This memo sets out a search for the biaxial strain in the (001) plane giving ZrSi3O8 (P-4m2) a strain normal to the plane of -3.232 % within 0.400 %, using rigid-ion Morse calculations in LAMMPS 22 Jul 2025. Only the settings -3, -1.5, +1.5 and +3 % are available for calculation.

We began at -1.5 %, which gives 1.916 %. The result stands too high, and a crystal that is stretched in a plane usually gets thinner across it. On that basis +3 % is chosen next and gives -4.025 %.

With the target bracketed by -1.5 % and +3 %, the next run was made at +1.5 %: -1.985 %. The bracketing settings +1.5 % and +3 % are neighbours, and neither brings the result within tolerance of the target, which is -3.232 %. Of the two, +3 % is closer, at -4.025 %. A linear fit between them meets the target at approximately +2.4 %.